# Setting the biaxial strain in the (001) plane to obtain a given maximum atomic spin moment for Mn3Al (I4/mmm)

To find where the maximum atomic spin moment of Mn3Al (I4/mmm) equals 2.55 μB within 0.01 μB, we vary the biaxial strain in the (001) plane and calculate each setting with optB86b-vdW in VASP 6.6.1. We compute this quantity only at -2, -1, 0, +1 and +2 %.

The first run, at 0 %, gives 2.45 μB. This is too low, and a single run does not show which way to go, so we add a second run at −1 %, which gives 2.40 μB. From a linear estimate, the target lies at about +2.0 %. The nearest setting we can use is +2 %, and it yields 2.55 μB. With this value inside the tolerance around the target of 2.55 μB, the search concludes.